KNbO3 (P4mm): adjusting strain along [100] under uniaxial stress to reach a required electronic permittivity

At which strain along [100] under uniaxial stress does the electronic permittivity of KNbO3 (P4mm) reach 5.190, within 0.007? This is answered by calculations with r2SCAN+D3(BJ) in the unnamed plane-wave code. Calculations are available only at the following settings: 0, +0.8, +1.6 and +2.4 %.

At 0 %, the starting point, the result is 5.144. Since the first run sat at the end of the available range and fell short of the target, the remaining candidates all lie on one side. +1.6 % is taken next and yields 5.235. A linear estimate gives about +0.81 %. The next run uses the nearest available setting, +0.8 %, and yields 5.190. This meets the target of 5.190 within the tolerance. The search is complete.